# Reaching a chosen mean nearest-neighbour distance in GaInSb2 (R3m) by adjusting pressure

We want to find the pressure at which GaInSb2 (R3m) attains a mean nearest-neighbour distance of 2.737 Å, to within 0.006 Å. This is done with a series of calculations using MACE-MPA-0 in MACE. The calculations, however, can only be carried out at 0, 2, 4 and 8 GPa, and at no other settings.

Starting at 8 GPa, we obtain 2.615 Å.

The result up to this point is too low. It is known that pressure usually brings the atoms closer together, so the setting has to be shifted accordingly, and with 2 GPa the calculation gives 2.697 Å.

A straight line through the last two runs reaches the target at about -0.9 GPa. The nearest available setting is 0 GPa, and there the result is 2.734 Å.

That is within the tolerance around the target of 2.737 Å, which brings the search to an end.